**Search among crystals that contain palladium for a given minimum optical phonon frequency**

Which of 12 crystals that contain palladium had a minimum optical phonon frequency of 73 cm⁻¹, to within 6 cm⁻¹, was determined by calculating one candidate at a time with PBE in VASP. Before the search, the volume per atom of each candidate was known from earlier calculations. The values were these.

```
candidate           volume per atom (Å³)
Pd2Pt (I4/mmm)                      15.4
Ni2PdSn (Heusler)                   14.2
Tl2PdCl4 (P4/mmm)                   32.5
Li2PdO2 (Immm)                      10.6
K2PdAs2 (Cmcm)                      29.3
Pd3Sn (Cu3Au type)                  16.5
K2PdC2 (P-3m1)                      24.7
FeCo2Pd (P4mm)                      12.4
Li2AlPd (F-43m)                     14.2
PdPtSi (P-62m)                      14.7
PdAs2O6 (P-31m)                     11.0
PdTe (NiAs type)                    22.0
```

Since earlier results for crystals that contain palladium had mostly paired a larger volume per atom with a lower minimum optical phonon frequency, this relation was used to pick the next candidate. The first candidate, K2PdC2, gave a minimum optical phonon frequency of 51 cm⁻¹. A result that low called for a smaller volume per atom. The next candidate, PdTe, with a volume per atom of 22.0 Å³, gave 72 cm⁻¹. The result matched the target of 73 cm⁻¹ within the tolerance, so this crystal was the one sought.